The task is to find, among 8 films with (100) faces that contain oxygen, one whose electron affinity equals 4.09 eV within 0.09 eV. Calculations with HSE06@PBE in GPAW are done one candidate at a time. Each structure had first been relaxed with a different method, LDA.

The band gap of each candidate is known from earlier calculations. The values are listed below.

| candidate | crystal structure | film | band gap (eV) |
|---|---|---|---|
| Ga2O3(100) | C2/m | 17.7 Å | 4.21 |
| SnSiO4(100) | P-42_1m | 8.9 Å | 3.79 |
| ZrSi3O8(100) | Cmmm | 8.9 Å | 4.00 |
| AlGa3O6(100) | – | 12 Å, Al at the surface | 4.56 |
| TaAlO4(100) | I-4m2 | 3.8 Å | 6.16 |
| ZrHfO4(100) | Pmmn | 7.1 Å | 5.40 |
| ZrO2(100) | Pca2_1 | 7.8 Å | 5.51 |
| Al2O3(100) | C2/m | 17.0 Å | 6.29 |

Earlier results for films with (100) faces that contain oxygen show a pattern. Those with a larger band gap mostly have a smaller electron affinity. This guides the choice of candidates.

1. The search starts with ZrHfO4(100), which gives 1.48 eV.
2. Too low. We move to a smaller band gap and select SnSiO4(100), with 3.79 eV. There the value is 5.18 eV.
3. A straight line through the two latest results suggests a band gap of about 4.26 eV. Since Ga2O3(100) lies nearest, at 4.21 eV, it is calculated next. The value is 4.11 eV.

The result matches the target of 4.09 eV. This crystal is the one sought.